## A screen of tin-doped crystals that contain aluminium for a given substitution energy

This record asks which of 12 tin-doped crystals that contain aluminium has a substitution energy of 1.2 eV, to within 0.1 eV. The substitution energy is calculated for one candidate at a time with PET-MAD-S 1.6 in UPET 0.3.1. Earlier calculations give the following values of distance to the site's neighbours for the candidates:

| candidate | crystal structure | defect | mean distance to neighbours (Å) |
|---|---|---|---|
| TiTaAl4 | Imma | Sn-doped, cell of 24 atoms | 2.8633 |
| AlGa2In2As5 | R3m | Sn-doped, cell of 30 atoms | 2.5947 |
| Al4Ga2P3N3 | P3m1 | Sn-doped, cell of 48 atoms | 2.5446 |
| Al3GaBiSb3 | Pmm2 | Sn-doped, cell of 32 atoms | 2.8434 |
| Al3Ga3SbAs3P2 | P31m | Sn-doped, cell of 36 atoms | 2.6065 |
| Al2CuRu | P4/mmm | Sn-doped, cell of 32 atoms | 2.8162 |
| Al6Ge5 | R-3c | Sn-doped, cell of 44 atoms | 2.7477 |
| Al2GaInTeSe3 | – | Sn-doped, sheet, cell of 32 atoms | 2.6387 |
| AlGa2As3 | Imm2 | Sn-doped, +0.75% biaxial strain in the (001) plane, cell of 30 atoms | 2.5711 |
| Al3Ga3Sb2P4 | Pmm2 | Sn-doped, cell of 24 atoms | 2.5909 |
| ZnAl4Pd | I422 | Sn-doped, cell of 24 atoms | 2.7789 |
| Al2Ga4PN5 | P3m1 | Sn-doped, cell of 48 atoms | 2.0701 |

Earlier work on tin-doped crystals that contain aluminium suggests that their distances to the site's neighbours and substitution energies mostly move in opposite directions, a larger distance to the site's neighbours going with a lower substitution energy. That guided the selection here. Sn-doped Al2CuRu is calculated first and gives 1.7 eV. The value is above the target, so Sn-doped TiTaAl4 is chosen for its larger distance to the site's neighbours of 2.8633 Å. Its result is 1.2 eV. The search ends with this crystal, whose result is within the tolerance.